The change in volume per atom of Al (fcc) should come to -6.390 %, give or take 0.200 %. We vary the pressure and compute the change in volume per atom with PBE in Quantum ESPRESSO. Calculations exist for 1.5, 3, 4.5 and 6 GPa and for no other settings.

A first calculation at 4.5 GPa returns -4.912 %. Above target. With only one run the direction is unclear, so we test 6 GPa, which gives -6.299 %. That matches -6.390 % within the tolerance, and the search is done.